Finding the biaxial strain in the (001) plane at which Cd2Rh (P4/mmm) reaches a set mean nearest-neighbour distance

The task is to find the biaxial strain in the (001) plane at which Cd2Rh (P4/mmm) has a mean nearest-neighbour distance of 2.722 Å, to within 0.001 Å. I use WC in SIESTA for the runs. In this workflow I am limited to the settings -0.8, 0, +0.8 and +1.6 %.

Starting at +1.6 %, I get 2.732 Å.

The value so far is too high. Since stretching a crystal usually moves its atoms apart, I moved to +0.8 %, which gave 2.722 Å.

At +0.8 %, the result is 2.722 Å, which meets the target. The search took two runs.